Which of 10 crystals with the spinel structure that contain oxygen has a minimum direct gap of 4.7 eV, to within 0.2 eV? The minimum direct gap is calculated for one candidate at a time, with r2SCAN in VASP 6.6.1. Earlier calculations have already provided the volume per atom for all the candidates, which are listed here.

```
candidate  volume per atom (Å³)
ZnAl2O4                     9.4
Au2MoO4                    14.9
Li2MoO4                    10.6
K2MoO4                     17.5
Mg2SiO4                     9.3
Mg2GeO4                    10.0
MnAl2O4                     9.8
CoRh2O4                    11.0
CaCo2O4                    10.7
MgAl2O4                     9.4
```

For crystals with the spinel structure that contain oxygen, previous calculations suggest that as the volume per atom rises, the minimum direct gap tends to fall. We choose the next candidate on that basis.

1. Our first candidate, Li2MoO4, gives 4.4 eV.
2. To bring the value up, we pick a crystal with a smaller volume per atom: MnAl2O4, at 9.8 Å³. This gives 3.2 eV.
3. Contrary to the rule of thumb, MnAl2O4 takes us further from the target. Clearly the volume per atom does not decide everything, but we carry on. Since the value is too low, we try Mg2SiO4, whose volume per atom is smaller at 9.3 Å³. The result is 6.0 eV.
4. The result is above the target, so we move to a crystal with a larger volume per atom. We choose ZnAl2O4 (9.4 Å³), which gives 4.8 eV.

That matches the target of 4.7 eV within the tolerance, and the search is complete after four runs.